## The maximum gap near the Fermi level of point defects in crystals that contain hydrogen and a search for a chosen value

My aim was to find a crystal among 13 point defects in crystals that contain hydrogen with a maximum gap near the Fermi level of 2.03 eV, allowing a deviation of 0.10 eV. Each candidate was calculated separately with PBE in GPAW.

I started from earlier calculations of the change in volume per atom, which I collected for all candidates in this table:

| candidate | crystal structure | defect | change in volume (%) |
|---|---|---|---|
| RbNaHI | P4mm | 12.5% Te | −0.185 |
| AlH3 | R-3c | Sn-doped, −1.6% biaxial strain in the (0001) plane, cell of 64 atoms | 2.778 |
| NaH | I4/mmm | Cd-doped, +1% biaxial strain in the (001) plane, cell of 32 atoms | 0.045 |
| ZnSiH6 | Imma | F-doped, cell of 32 atoms | 1.057 |
| LiAlH4 | Cmm2 | 12.5% O, +0.75% biaxial strain in the (110) plane | −5.698 |
| CaH2 | Pnma | Sc-doped, cell of 24 atoms | −3.994 |
| NaH2N | Fddd | C-doped, cell of 32 atoms | 1.870 |
| SrCaH4 | Pmn2_1 | 6.25% O | −1.365 |
| CsHF2 | I4/mcm | Rb-doped, cell of 32 atoms | −1.892 |
| LiH | rock salt | Co-doped, cell of 54 atoms | −1.419 |
| BaAlSiH | P3m1 | Ti-doped, +0.5% biaxial strain in the (0001) plane, cell of 36 atoms | 0.266 |
| RbLi2H3 | P-3m1 | Zn-doped, cell of 24 atoms | 9.617 |
| CaGaGeH | P3m1 | Sn-doped, cell of 36 atoms | 2.075 |

Among point defects in crystals that contain hydrogen, a larger change in volume per atom mostly goes with a smaller maximum gap near the Fermi level, according to earlier results. This helped me decide which candidate to try.

I started with C-doped NaH2N, which gave 1.36 eV. Since the result was below the target, I moved to a smaller change in volume per atom and tried Ti-doped BaAlSiH (0.266 %), which gave 0.72 eV. With Ti-doped BaAlSiH, the search moved away from the target instead of closer, so the change in volume per atom is not all that counts. I still went on with the search. To bring the result up, I went to Sc-doped CaH2, which has a smaller change in volume per atom (−3.994 %). Its result was 2.71 eV. I drew a straight line through my last two results, which reaches the target at a change in volume per atom of roughly −2.538 %. I therefore chose Rb-doped CsHF2, whose change in volume per atom is −1.892 %, and got 6.53 eV. The result for Rb-doped CsHF2 moved away from the target, against the rule of thumb, so the change in volume per atom is clearly not all that matters. I continued the search anyway. Since the result was above the target, I moved to a larger change in volume per atom and tried Cd-doped NaH (0.045 %), which gave 2.12 eV. This crystal matches the target of 2.03 eV within the tolerance, which ended my search.